The question is at which pressure the lattice parameter a of GeSiC2 (C2/m) reaches 9.2418 Å, within 0.0030 Å. Calculations with GFN1-xTB in tblite answer it. Runs are available only at 0, 1.5, 3 and 6 GPa.

At 0 GPa, the first run gives 9.2713 Å. The last result was too high. The next setting was chosen on the side indicated by a known effect. That effect is that pressure usually shortens the lattice parameters. With 3 GPa, the value is 9.2401 Å. This value lies close enough to the target of 9.2418 Å. The search is complete. By interpolation, the setting for exactly 9.2418 Å is about 2.84 GPa.